One candidate at a time, PBEsol calculations in SIESTA give the band gap of 12 crystals that contain cadmium, until one reaches 2.872 eV within 0.100 eV. These calculations start from structures relaxed with another method, PBE.

The known mean atomic mass of the candidates is as follows.

```
candidate   structure  mean atomic mass (u)
ZnCd2O3          Immm                  56.4
Hf4CdPd          C2/m                 155.5
MgZnCd2O4        P3m1                  47.3
Mg2ZnCdO4        Amm2                  36.3
Mn2CdFe4Sn       R-3m                  70.5
La2CdPb          Amm2                 149.4
MnCdAsI          P3m1                  92.3
CdPb2As2       Cmc2_1                 135.3
MgCdSe2        P6_3mc                  73.7
Cd3CoAgAu3       P4mm                 136.9
ZnAl4CdO8       F-43m                  29.6
ZnCd4Te5         Imm2                 115.3
```

Among crystals that contain cadmium, a higher mean atomic mass mostly goes with a smaller band gap, according to earlier results. This guides the choice of candidates. First calculated is CdPb2As2. Its band gap comes out as 0.400 eV. Since the value is below the target, a crystal with a lower mean atomic mass is chosen next. This is Mg2ZnCdO4, at 36.3 u, and it gives 1.421 eV. The result is too low, so the next candidate has a lower mean atomic mass: ZnAl4CdO8, with 29.6 u. It gives 3.075 eV. Result of the search: no match. Over three runs, the computed values together with the search rule have placed the expected mean atomic mass between 29.6 u and 36.3 u, and no untried candidate is in that range. The closest value obtained is 3.075 eV for ZnAl4CdO8.